## Which pressure brings the elastic constant C44 of Sb (R-3m) to a set value?

You vary the pressure for Sb (R-3m) until its elastic constant C44 comes to 45.40 GPa within 0.50 GPa. The calculations run in VASP with PBEsol. You can run the calculation only at 0, 0.5, 1 and 2 GPa.

The search begins at 0 GPa, which gives 41.08 GPa. The first value is too low, and the setting behind it already lies at the edge of the range. The remaining candidates all lie on one side, and 1 GPa comes next. It yields 46.44 GPa. With the target bracketed by 0 GPa and 1 GPa, you choose 0.5 GPa between them and obtain 43.75 GPa. None of the available settings works. The results for 0.5 GPa and 1 GPa enclose the target of 45.40 GPa, and both lie outside the tolerance. Of the two, 1 GPa comes closest with 46.44 GPa. A linear estimate places the target at about 0.81 GPa.